Finding the strain along [010] under uniaxial stress at which Co4Si3Ge (P2_1) reaches a target volume per atom

Which strain along [010] under uniaxial stress gives Co4Si3Ge (P2_1) a volume per atom of 12.138 Å³, within 0.007 Å³? Runs with SevenNet-l3i5 in SevenNet are carried out until this is settled. Runs are available at 0, +1.2, +2.4 and +3.6 % and at no other settings.

A first calculation is made at 0 %. The result is 12.048 Å³. Because the current value is too low and stretching a crystal usually gives it more volume, the setting is moved accordingly. The run at +2.4 % gives 12.134 Å³. This agrees with the target of 12.138 Å³ within the tolerance, which concludes the search after two runs.